Matching a required electron affinity within films with (001) faces

The electron affinity is to be calculated, candidate by candidate, for 9 films with (001) faces until one matches 5.43 eV within 0.20 eV. All runs use LDA in Quantum ESPRESSO. The candidates and their band gap, as obtained in earlier calculations, are:

```
candidate      crystal structure    film  band gap (eV)
AlGaO3(001)                 C2/m  16.5 Å            1.7
WPbO4(001)                I4_1/a   8.7 Å            2.7
RbF(001)               rock salt   5.5 Å            5.0
LiF(001)               rock salt  13.7 Å            7.2
AlGaInN3(001)               P2_1   4.9 Å            1.3
PbS(001)               rock salt   5.9 Å            1.5
LaYO3(001)                  C2/m  17.2 Å            3.6
CaMoO4(001)               I4_1/a   8.3 Å            3.4
Al2O3(001)                  C2/m  16.3 Å            3.0
```

Guided by earlier results for films with (001) faces, in which the electron affinity is mostly smaller where the band gap is larger, the search proceeds accordingly. First, LiF(001) is calculated, yielding 0.86 eV. The value is too low. Next comes AlGaO3(001), with a smaller band gap of 1.7 eV, giving 5.45 eV. The target is reached by AlGaO3(001) at 5.45 eV, after two runs.